At which biaxial strain in the (0001) plane does the maximum zone-centre phonon frequency without LO shift of TiSiC2 (P6_3mc) come to 771.70 cm⁻¹, within 1.00 cm⁻¹? The following runs with PBE in Quantum ESPRESSO settle this. The available settings are -2, -1, 0, +1 and +2 %. Calculations at any other setting cannot be requested.

We start at 0 % and obtain 782.73 cm⁻¹. This is above the target, and one run does not show which way to go, so a second run is made at −1 %. It gives 789.65 cm⁻¹. A straight line through the last two runs reaches the target at about +1.6 %. The nearest setting available is +2 %, which gives 771.62 cm⁻¹. With that, the target is reached within the tolerance and the workflow stops.